Searching crystals of space group Pmm2 for a chosen formation energy

Which of 12 crystals of space group Pmm2 has a formation energy of −2.921 eV/atom, within 0.100 eV/atom? We calculate the formation energy with optB86b-vdW in VASP, one candidate at a time. Previous calculations supply the mean nearest-neighbour distance for all candidates, which the table shows.

```
candidate    mean nearest-neighbour distance (Å)
Fe3CoNi5Pt3                                 2.54
VWC2                                        2.15
TaAlCoCu                                    2.45
YScIn2N4                                    2.31
HfTi2MoN4                                   2.14
Ba2TiSnO6                                   2.14
TaW2MoS8                                    2.42
TaCd2SbAs4                                  2.57
Fe3CoNi5Pd3                                 2.52
HfTi2VN4                                    2.12
WMoN2                                       2.17
Sr2TiSnO6                                   2.11
```

For crystals of space group Pmm2, earlier results link a larger mean nearest-neighbour distance to a higher formation energy in most cases. We let this steer the search.

For Fe3CoNi5Pt3, our first candidate, the formation energy is −0.131 eV/atom. Since the value lies above the target, we move to a smaller mean nearest-neighbour distance and take Sr2TiSnO6, at 2.11 Å. It yields −2.927 eV/atom. This is the crystal we are looking for, so the search stops here.